Which of 11 films with (100) faces that contain fluorine has an ionisation energy of 8.8 eV, within 0.2 eV? We calculate the ionisation energy one candidate at a time with r2SCAN in VASP.

We already have the band gap for all candidates from earlier calculations. Here they are:

```
candidate	crystal structure	film	band gap (eV)
SrBrF(100)	P4/nmm	8.3 Å	5.049
BaCdSbF(100)	P4/nmm	6.8 Å	0.647
BaClF(100)	P4/nmm	6.5 Å	5.338
KHF2(100)	I4/mcm	13.7 Å	7.825
SrAgSF(100)	P4/nmm	8.1 Å	1.268
BaSrF4(100)	P4/nmm	8.4 Å	6.313
BaCdAsF(100)	P4/nmm	8.8 Å	1.252
SrZnAsF(100)	P4/nmm	4.1 Å	1.288
NaBF4(100)	Cmcm	6.8 Å	8.977
YOF(100)	P4/nmm	9.5 Å	4.201
CaZnBiF(100)	P4/nmm	4.2 Å	0.443
```

Earlier results for films with (100) faces that contain fluorine show that those with a larger band gap mostly have a higher ionisation energy, which helps choose where to look next. To start, we calculate BaCdSbF(100) and get 3.3 eV. Too low a value calls for a larger band gap. The candidate KHF2(100), with 7.825 eV, is calculated next and gives 8.7 eV. So this is the one, and no further candidates need checking.